Which biaxial strain in the (0001) plane gives Na2TaNbO6 (R3) a band gap of 2.67 eV, within 0.01 eV? Calculations with PBEsol, carried out in VASP 6.6.1, settle this. Runs can be carried out at -1, 0, +1 and +2 %, and at no other setting.

The search begins at 0 %, which yields 2.60 eV. The value so far falls short of the target. To find the direction, a second run is made at +2 %, which gives 2.46 eV.

A linear estimate based on the two most recent runs gives about -1.0 %. The nearest setting available is -1 %, and the result there is 2.68 eV. This result is within the tolerance. No further run is needed.